Here we search for the strain along [1-100] under uniaxial stress that brings the uniaxial stress of Al3AsP2 (P3m1) to 0.755 GPa within 0.200 GPa, using PET-OMAD-S in UPET. Keep in mind that runs are possible only at -1.5, -0.75, +0.75 and +1.5 %.

We begin with −0.75 %, which gives −0.793 GPa.

At this point the value is too low. Recall that more stretching needs more tensile stress. Following this, we move to +1.5 %, which gives 1.604 GPa.

A straight line through the last two runs reaches the target at about +0.70 %. The nearest setting available is +0.75 %, and it gives 0.806 GPa.

With this, we are within the tolerance of the target, and no further runs are needed.